### The density of SnPbF4 (C222_1) as a function of biaxial strain in the (010) plane

Calculations with PET-OMAD-S, run in UPET, are used to locate the biaxial strain in the (010) plane at which the density of SnPbF4 (C222_1) comes to 6.475 g/cm³, with a tolerance of 0.020 g/cm³. Calculations are available at -2, -1, 0, +1 and +2 % and at no other settings.

A first calculation is made at 0 % and returns 6.343 g/cm³.

It is known that stretching a crystal usually lowers its density. Given a value that is too low, the search turns to −1 %, where the result is 6.471 g/cm³.

The target of 6.475 g/cm³ is thereby met within the tolerance, after two runs in all.